We look for the pressure that gives Y2Al3BN6 (Cm) a change in volume per atom of -2.50 %, within 0.20 %. Each run is a PBE calculation in the unnamed plane-wave code. Runs were possible at a fixed set of settings only. These were 1.5, 3, 4.5 and 6 GPa.

The first run is at 4.5 GPa. It gives -3.64 %. This falls short of the target. A single run cannot show the trend, so we test 1.5 GPa. It gives -1.33 %.

A straight line through the last two runs hits the target at about 3.0 GPa. The nearest available setting is 3 GPa. It gives -2.54 %. This is close enough to the target of -2.50 %. The search stops after three runs.